**Finding the share of Se replaced by S that gives Zn2TeSe (P3m1) a chosen lattice parameter a**

Which share of Se replaced by S brings the lattice parameter a of Zn2TeSe (P3m1) to 4.07 Å, give or take 0.01 Å? Runs with PBEsol in VASP settle it. The available runs cover 0, 33.3, 66.7 and 100 % and nothing in between.

A first run at 33.3 % returns 4.10 Å. The result lies above the target, and one run cannot tell whether to raise or lower the setting. A second run at 0 % probes this and gives 4.13 Å. A linear estimate from the last two results points to about 67 %. We run the nearest available setting, 66.7 %, and get 4.07 Å. This result falls inside the tolerance, and the search stops here.